Goal: a substitution energy of 1.30 eV, within 0.03 eV, among 9 rhenium-doped crystals. Candidates are calculated singly with PBE+D3(BJ) in VASP. Previous calculations supply the change in volume per atom for all candidates. They are collected in the following table.

```
candidate  crystal structure                      defect  change in volume (%)
W3MoSe7S                P3m1  Re-doped, cell of 36 atoms                  -0.7
WMoS4                   Pmma  Re-doped, cell of 24 atoms                  -0.4
Mo2TeS3                 P3m1  Re-doped, cell of 24 atoms                   0.2
WMoSe2S2               P-6m2  Re-doped, cell of 24 atoms                   0.1
W2SeS3                  Pmm2  Re-doped, cell of 24 atoms                  -0.3
MoS2                P6_3/mmc  Re-doped, cell of 24 atoms                  -0.9
VW2MoS8                 Pmm2  Re-doped, cell of 24 atoms                  -2.0
VMo3S8                  Pmm2  Re-doped, cell of 24 atoms                  -1.9
Mo4SeS7                 P3m1  Re-doped, cell of 48 atoms                  -0.6
```

Among rhenium-doped crystals, a larger change in volume per atom mostly goes with a higher substitution energy, as earlier results show. The search uses this to pick candidates.

1. The calculation for Re-doped WMoS4, the first candidate, gives 1.92 eV.
2. The value exceeds the target. A crystal with a smaller change in volume per atom is next, Re-doped VMo3S8 with -1.9 %, and it gives 1.18 eV.
3. The result is too low. With a larger change in volume per atom of -0.9 %, Re-doped MoS2 is next and gives 1.86 eV.

The search ends without a match. From the results so far and the rule that guided the search, the wanted crystal should have a change in volume per atom between -1.9 % and -0.9 %. None of the untried candidates falls in that range. The closest result is that of Re-doped VMo3S8, with 1.18 eV.